The goal is a formation energy of -0.56 eV/atom, within 0.03 eV/atom. The candidates are 12 crystals that contain vanadium. We calculate them one after the other with r2SCAN, using GPAW.

The table below shows the mean nearest-neighbour distance for each candidate. These values come from earlier calculations.

```
candidate         mean nearest-neighbour distance (Å)
HfTi2VSi8 (C222)                                2.517
VWSi3Ge (Cm)                                    2.586
TiVCN (R3m)                                     2.087
Ti3VSi4 (Pm)                                    2.458
HfVW2Si4 (Pmm2)                                 2.549
HfVWC2 (R3m)                                    2.132
V4AsPC2 (P-3m1)                                 2.172
HfTi2VSi4 (Pmm2)                                2.562
TaV2W (Heusler)                                 2.700
TiVSi2 (Pmmm)                                   2.552
V3BiSb (R-3m)                                   2.686
VWB2 (Amm2)                                     2.052
```

This rule holds for crystals that contain vanadium in earlier results: if the mean nearest-neighbour distance is larger, the formation energy is mostly higher too. It guides the search.

For TiVCN, the first candidate, the formation energy is -1.19 eV/atom. This is too low. So we pick a crystal with a larger mean nearest-neighbour distance: HfVW2Si4, with 2.549 Å. It gives -0.13 eV/atom. The result is too high. Next comes a crystal with a smaller mean nearest-neighbour distance. We take V4AsPC2 (2.172 Å) and get -0.72 eV/atom. This falls short. We try Ti3VSi4, with a larger mean nearest-neighbour distance of 2.458 Å. It gives -0.69 eV/atom. The value is below the target. So the next crystal should have a larger mean nearest-neighbour distance. HfTi2VSi8 has 2.517 Å, and it gives -0.47 eV/atom. Result of the search: none. The wanted crystal should have a mean nearest-neighbour distance above 2.458 Å and below 2.517 Å. This follows from the search rule and the results so far. But no candidate we have not yet tried is in that range. The closest we got was -0.47 eV/atom, for HfTi2VSi8.